Which of 12 crystals that contain magnesium has an effective hole mass of 0.12 mₑ, within 0.03 mₑ? I worked through them one at a time with r2SCAN calculations in the unnamed plane-wave code.

Here is the minimum direct gap for each candidate, taken from earlier calculations:

```
candidate      structure  minimum direct gap (eV)
CsMgBi            P4/nmm                      1.1
MgCdSeS             Pmm2                      2.2
CaMg2ZnCd2Se6         Cm                      2.0
Mg2Cd2HgTeSe4         C2                      1.4
MgSn2Pb3Te6         C2/m                      0.8
MgZnSe2             P3m1                      2.2
MgGeSb2           Pna2_1                      0.8
Mg2ZnHg3O6          C2/m                      2.1
MgZnCd2O4           Amm2                      0.8
Ca2MgO3            P-3m1                      5.2
Mg3Zn3Se2S4         P3m1                      2.3
MgCdPb2P4            I-4                      0.3
```

I chose the next candidate using a trend from earlier results: for crystals that contain magnesium, a larger minimum direct gap mostly means a larger effective hole mass.

I began with Ca2MgO3. Its effective hole mass comes out at 0.95 mₑ.

With the value too high, the next candidate is Mg3Zn3Se2S4, with a smaller minimum direct gap (2.3 eV). It yields 0.47 mₑ.

This is too high, so a crystal with a smaller minimum direct gap is next: CsMgBi, with 1.1 eV. It gives 0.45 mₑ.

Since the value is too high, the next choice is MgCdPb2P4, whose minimum direct gap is smaller at 0.3 eV. The result is 0.10 mₑ.

This is the one, and the search ends here.